Screening crystals of two elements by volume per atom

This entry searches 15 crystals of two elements for one with a volume per atom of 13.07 Å³, allowing 0.80 Å³. I calculate candidates in turn with PBE+D3(BJ), using the unnamed plane-wave code.

Each candidate's mean atomic mass is already available and appears in the table below.

```
candidate  structure  mean atomic mass (u)
Ta4O          P4/mmm                147.96
ZrC        rock salt                 51.62
SnTe       rock salt                123.16
WSe2        P6_3/mmc                113.93
NbP           I4_1md                 61.94
CaSe            Cmmm                 59.52
SnSe          P2_1/m                 98.84
TiO2        P4_2/mnm                 26.62
NaSe4           Pmmm                 67.77
BiSb2           R-3m                150.83
MnO2            R-3m                 28.98
GaSb       rock salt                 95.74
Al2O3           C2/m                 20.39
PbS        rock salt                119.63
SiO2           P-6m2                 20.03
```

For crystals of two elements, those whose mean atomic mass is higher have mostly had a volume per atom that is larger as well, according to earlier results. That guides which candidate comes next.

SnSe is calculated first and gives 28.54 Å³.

Too high, so I pick SiO2, whose mean atomic mass is lower at 20.03 u. Its result is 9.29 Å³.

A straight line through the last two results puts the target at a mean atomic mass of about 35.51 u. Of those left, MnO2 comes nearest (28.98 u). It gives 11.16 Å³.

Below target. The next choice is ZrC, with a higher mean atomic mass of 51.62 u, giving 12.76 Å³.

With this, the crystal that meets the target of 13.07 Å³ is found, and the search ends.